Using PBEsol in VASP, we searched for the share of Rh replaced by Al at which CuRhO2 (R-3m) has a longitudinal speed of sound of 5.85 km/s, within 0.08 km/s. Only 0, 33.3, 66.7 and 100 % are available as settings for the runs.

The first run, at 33.3 %, gives 6.27 km/s. This is too high. To find the direction, we made a second run at 66.7 %, which gives 6.82 km/s. From a straight line through the last two results, the target lies at about 8 %. At 0 %, the closest setting, the value is 5.89 km/s. This lies within the tolerance, which ends the search after three runs.

Each run from the steps above is given in the table below, in the order performed.

| share replaced (%) | longitudinal speed of sound (km/s) |
|---|---|
| 33.3 | 6.27 |
| 66.7 | 6.82 |
| 0 | 5.89 |